# Screening crystals that contain hafnium for density of states near the Fermi level

Which of 16 crystals that contain hafnium has a density of states near the Fermi level of 0.65 states/eV per atom, within 0.06 states/eV per atom? The density of states near the Fermi level is calculated with PBEsol in Quantum ESPRESSO 7.5, one candidate at a time.

Below is the volume per atom of each candidate, taken from earlier calculations.

```
candidate           volume per atom (Å³)
ZrHfSiGe (Pmmm)                     17.9
Hf2Ni (I4/mcm)                      17.3
HfPt (CsCl type)                    17.8
HfN (rock salt)                     11.4
HfTi2 (C2/m)                        18.4
Hf2Nb3C5 (R-3m)                     11.5
HfNb (R-3m)                         19.7
Sr2HfRuO6 (I4/m)                    12.7
HfNiRuSi2 (I-4m2)                   14.1
HfTiCrN3 (I4mm)                      9.9
HfSi (Pnma)                         16.7
KLaHfNbO6 (F-43m)                   13.3
HfNbC (R3m)                         14.8
HfV2 (cubic Laves)                  15.7
ZrHf2AsC (R3m)                      17.3
ZrHfC2 (R-3m)                       12.5
```

Earlier data on crystals that contain hafnium show that the density of states near the Fermi level is mostly higher where the volume per atom is larger. This holds for crystals that contain hafnium and directs the search.

The search starts with HfTiCrN3, which gives 0.36 states/eV per atom. This is too low, so a crystal with a larger volume per atom is next: HfN, at 11.4 Å³. It gives 0.30 states/eV per atom. Against expectation, HfN gives a value further from the target. The volume per atom is not the whole story, and further candidates follow. With the value too low, the next candidate is KLaHfNbO6, with a larger volume per atom (13.3 Å³). It yields 0.25 states/eV per atom. The result for KLaHfNbO6 moved away from the target, against the rule of thumb. So the volume per atom is not all that counts, and the search goes on. Since the value is below the target, HfV2 is chosen for its larger volume per atom of 15.7 Å³. Its result is 2.12 states/eV per atom. A linear estimate from the last two results gives a volume per atom of about 13.8 Å³. Of the remaining candidates, HfNiRuSi2 (14.1 Å³) is closest. It yields 0.45 states/eV per atom. Linear estimation places the target at a volume per atom near 14.3 Å³. Among the candidates left, HfNbC lies nearest, at 14.8 Å³, and its result is 0.64 states/eV per atom. This is the crystal that was looked for, and the search ends.